The task is to find the thickness of a film with (110) faces at which MoGe2 (I4/mmm) has a work function of 4.46 eV, to within 0.01 eV. The calculations use PBE in PySCF. Our choice is restricted to 4.7, 7.1, 9.4 and 11.8 Å, because these are the only settings at which a run can be done.

We start at 7.1 Å and obtain 4.35 eV. That is too low, and from a single run we cannot tell which way to go. A second run at 4.7 Å gives 4.46 eV. Since this lies within the tolerance, we stop here.